This section determines the strain along [001] under uniaxial stress at which TiMo (Cmmm) attains a density of states near the Fermi level of 1.18 states/eV per atom, with a tolerance of 0.01 states/eV per atom. All runs use PBE in FLEUR. The calculations start from structures relaxed with another method, LDA. Runs are possible at 0, +1, +2 and +3 % and at no other setting.

Starting at 0 %, we obtain 1.09 states/eV per atom. With the first run at the edge of the range and its value too low, one side of the range is closed. The next run is at +1 %. Its value is 1.13 states/eV per atom. A straight line through the last two runs reaches the target at about +2.3 %. The nearest available setting is +2 %, and it gives 1.18 states/eV per atom. This lies within the tolerance. The search ends here.